Exercise: at which pressure does the lattice parameter a of SiO2 (P4_32_12) reach 4.6284 Å, within 0.0200 Å? Calculations with PET-MAD-S 1.6 in UPET answer this. We may compute the crystal at 0, 2.5, 5, 7.5 and 10 GPa and at no other setting.

Run 1, at 0 GPa, gives 4.9868 Å. The value is too high. We know that pressure usually shortens the lattice parameters, so 2.5 GPa is the setting to try, and it yields 4.8018 Å. Drawing a straight line through the last two points puts the target near 4.8 GPa. We run the nearest setting, 5 GPa, and get 4.7008 Å. By a straight line through the last two runs, the target lies at about 6.8 GPa. Running 7.5 GPa, the closest available, yields 4.6332 Å. This is within the tolerance, and the search stops here, after four runs.